### Searching among crystals of space group R-3m for a wanted density

I tried to identify which of 11 crystals of space group R-3m has a density matching 15.67 g/cm³ within 0.40 g/cm³. For this I ran PBEsol calculations in SIESTA, one candidate at a time.

For every candidate the mean atomic mass was known beforehand, as shown in the table.

\begin{tabular}{lr}
\hline
candidate & mean atomic mass (u) \\
\hline
KYO2 & 40.0 \\
CoPdO2 & 49.3 \\
In2SbCl & 96.7 \\
Pd5Pt3 & 139.7 \\
LuYAu6 & 180.7 \\
Mn2HN & 31.2 \\
BaNi4O8 & 38.5 \\
LuYCu6 & 80.6 \\
Li3Fe3PdO8 & 28.2 \\
Rb2Sn2O3 & 65.2 \\
NaCuBr2 & 61.6 \\
\hline
\end{tabular}

Earlier results for crystals of space group R-3m show that those with a higher mean atomic mass mostly have a higher density. I used this to guide my choice.

1. I started with Li3Fe3PdO8, which gave 4.78 g/cm³.
2. The value was too low. I therefore picked Pd5Pt3, with a higher mean atomic mass of 139.7 u, and got 15.87 g/cm³.

I took this crystal as the answer, having made two runs.